## Screening crystals that contain germanium for a given elastic constant C44

My goal was to find, among 9 crystals that contain germanium, one whose elastic constant C44 comes to 15.4 GPa within 3.0 GPa. I ran MACE-MPA-0 calculations in MACE for one candidate at a time. Earlier calculations give the formation energy for each candidate, as follows:

```
candidate,structure,formation energy (eV/atom)
Ta3Ru3SiGe2,P-6,-0.4545
GePb3C2,P3m1,1.0947
NiPd2PtGe2,P-4m2,-0.4597
Si3Ge,P3m1,0.0097
Pd4SiGe,P-6,-0.6197
BeGeN2,I-42d,-0.6804
GeS,rock salt,-0.2024
CeCo2SiGe,I4mm,-0.6689
GeSn,R-3m,0.0418
```

Among crystals that contain germanium, a higher formation energy has mostly gone with a lower elastic constant C44 in earlier results. I let that steer which candidate to try.

The first candidate was CeCo2SiGe. Its elastic constant C44 is 76.2 GPa. That was too high. I tried GeS next, with a formation energy of -0.2024 eV/atom, which is higher, and found 19.6 GPa. The last two points, on a straight line, suggest a formation energy of about -0.1678 eV/atom. Among those left, Si3Ge is nearest with 0.0097 eV/atom. It came out at 42.4 GPa. Si3Ge went the wrong way, contrary to what I expected from its formation energy. So formation energy is only part of the picture, and I continued. Since the result is too high, the search turns to GeSn, whose formation energy is higher at 0.0418 eV/atom. Its result is 15.4 GPa. So this is the crystal I was looking for, and I stopped after four runs.